Locating a target density among crystals of space group P3m1

A density of 3.8 g/cm³, within 0.2 g/cm³, is sought among 10 crystals of space group P3m1, calculating the candidates one by one with PBE in VASP 6.6.1. For all candidates, the mean atomic mass is known in advance:

```
candidate    mean atomic mass (u)
AuPtSnBi                      180
Zn3PbTe4                      114
MgHg2Te2Se                    127
ZrRuMo4N6                      55
Si3GeC2                        30
Mn2CoCuGeSn                    71
TiSi3O8                        22
Cu2BrCl                        61
Zr2Si6Ge3C5                    39
MgCuSeS                        50
```

For crystals of space group P3m1, earlier results show that a higher mean atomic mass mostly goes with a higher density, and this guides the choice.

The first candidate is AuPtSnBi, with a density of 12.5 g/cm³. Since the result lies above the target, the next candidate should have a lower mean atomic mass. The choice is Zr2Si6Ge3C5 (39 u), giving 4.4 g/cm³. Drawn through the last two results, a straight line meets the target at a mean atomic mass of about 29 u. Nearest among those left is Si3GeC2, at 30 u. It yields 3.8 g/cm³. This is the crystal in question, and no further candidates need be examined.